**YSc2InN4 (P4mm): matching a target lattice parameter c by adjusting the pressure**

For YSc2InN4 (P4mm), we look for the pressure at which the lattice parameter c comes to 9.34 Å within 0.01 Å. All runs use PBE and are done in VASP 6.6.1. Runs can be done at 0, 2.5, 5 and 7.5 GPa, but not at any setting in between or beyond.

At 0 GPa, the first result is 9.39 Å. So far the value is too high. Since pressure usually shortens the lattice parameters, the next setting to try is 5 GPa, which gives 9.29 Å. From a straight line through the two latest results, the target should be reached at about 2.5 GPa. Running at 2.5 GPa, the nearest option, gives 9.34 Å. That is close enough to the target of 9.34 Å, so the search ends after three runs.